To find at which pressure the lattice parameter a of SrTiO3 (cubic perovskite) comes to 3.9151 Å, within 0.0020 Å, we ran calculations with revPBE in Quantum ESPRESSO 7.5. Runs are possible at 0, 2, 4 and 6 GPa and at no other setting.

The search begins at 0 GPa. The result is 3.9614 Å. So far the result is too high. It is known that pressure usually shortens the lattice parameters, and this points to 4 GPa as the next setting. That run gives 3.9302 Å. A linear estimate from the last two runs puts the target at about 5.9 GPa. We run the nearest available setting, 6 GPa, and get 3.9159 Å. The value falls within the tolerance of the target, which completes the search in three runs.